### The pressure that gives SnPb4S5 (I4/mmm) a chosen lattice parameter c

The target is a lattice parameter c of 29.3933 Å for SnPb4S5 (I4/mmm), within 0.0600 Å. The setting to vary is pressure. Each run uses PBE in CP2K 2026.2. The settings at which a calculation may be performed are restricted to 0, 2, 4 and 8 GPa.

Start at 2 GPa. The result is 29.7005 Å. So far the result was too high. It is known that pressure usually shortens the lattice parameters. That pointed to 8 GPa as the next setting. The run gave 28.8750 Å. A straight line through the last two runs reaches the target at about 4.2 GPa. The nearest available setting is 4 GPa. It gives 29.3856 Å. The target is met within the tolerance. That ends the search after three runs.